The biaxial strain in the (010) plane that gives ZrTiSi2 (Pmn2_1) a chosen volume per atom

The volume per atom of ZrTiSi2 (Pmn2_1) should come to 16.51 Å³, within 0.02 Å³. The biaxial strain in the (010) plane that achieves this is sought with PET-OMat-S in UPET. The available settings are -0.8, 0, +0.8 and +1.6 %, and nothing in between can be run.

A first calculation at 0 % returns 16.38 Å³. The value so far is too low. Since stretching a crystal usually gives it more volume, the next setting is +1.6 %. It gives 16.68 Å³. The last two results, joined by a straight line, point to about +0.69 %. At +0.8 %, the closest setting, the value is 16.52 Å³. This lies within the tolerance. Done in three runs.